### Crystals of 5 elements: search by minimum direct gap

This page follows a search among 13 crystals of 5 elements for a minimum direct gap of 2.5 eV, within 0.1 eV. Each candidate gets its own PBE+D3(BJ) calculation in VASP 6.6.1. The following table gives the volume per atom of the candidates, taken from earlier calculations.

| candidate | structure | volume per atom (Å³) |
|---|---|---|
| AlGaIn2Se3S | P3m1 | 26.03 |
| AlGaIn4Se3S3 | Cm | 23.65 |
| ZrHf2TiBr4N4 | Fmm2 | 20.39 |
| W3MoTe3Se4S | Pm | 21.17 |
| ScBi2SbTe4Se2 | Pm | 30.23 |
| Cs2SnPbBr3Cl3 | Pm | 36.59 |
| NaH4C3N3O4 | P-1 | 9.87 |
| Sb4TeSeS2I4 | Pm | 30.77 |
| HgH4C4N2Cl2 | C2/m | 13.18 |
| Zr2TiSnN4Cl4 | Fmm2 | 18.92 |
| KYScTaO6 | P4mm | 13.05 |
| AlGa3B4P4N4 | P-6m2 | 14.67 |
| CsRbInAgCl6 | F-43m | 28.54 |

Earlier results for crystals of 5 elements show that those with a larger volume per atom mostly have a smaller minimum direct gap. We use this to guide the choice. We begin with W3MoTe3Se4S and obtain a minimum direct gap of 0.8 eV. We need a higher result, so we take KYScTaO6, with a smaller volume per atom of 13.05 Å³. The calculation gives 2.5 eV. This is the crystal we look for, and no further candidates are needed.